At what strain along [0001] under uniaxial stress does the maximum zone-centre phonon frequency without LO shift of Al3AsP2 (P3m1) reach 433.9 cm⁻¹, within 0.5 cm⁻¹? Calculations with PBEsol in VASP answer this. Runs are available only at -1, -0.5, 0, +0.5 and +1 %.

Starting at -0.5 % gives a value of 436.2 cm⁻¹. The result is too high. With only one point, the direction is unknown. A second run at +0.5 % gives 431.1 cm⁻¹. A straight line through the last two runs reaches the target at about -0.05 %. The nearest available setting is 0 %. It gives 433.7 cm⁻¹. The search ends here, after three runs. The result is within the tolerance.